**Using the biaxial strain in the (0001) plane to reach a given mean nearest-neighbour distance for TaWSe2S2 (P3m1)**

We look for the biaxial strain in the (0001) plane that brings the mean nearest-neighbour distance of TaWSe2S2 (P3m1) to 2.460 Å, with a tolerance of 0.002 Å, using PBE+D3(BJ) calculations in GPAW 26.7.0. Calculations can only be run at the following settings: -3, -1.5, 0, +1.5 and +3 %.

The first run, at 0 %, gives 2.480 Å.
Our value is too high. It is known that stretching a crystal usually moves its atoms apart, so the search continues with -3 %. This gives 2.461 Å.
This is within the tolerance, so the search stops here.